This search concerns WSi2 (I4/mmm): which pressure brings its Grüneisen parameter to 1.585, within 0.005? Each run is a calculation with PBEsol in VASP. Runs may be made at 0, 2.5, 5 and 10 GPa. No other settings are possible.

The search begins at 0 GPa, with a result of 1.676. Since the first run was made at an extreme setting and returned a value that was too high, the search can continue in one direction only. The next run used 2.5 GPa and gave 1.650. A linear estimate through the two latest runs gives about 8.7 GPa. The run at the nearest setting, 10 GPa, yields 1.582. This value meets the tolerance, and no further runs are needed.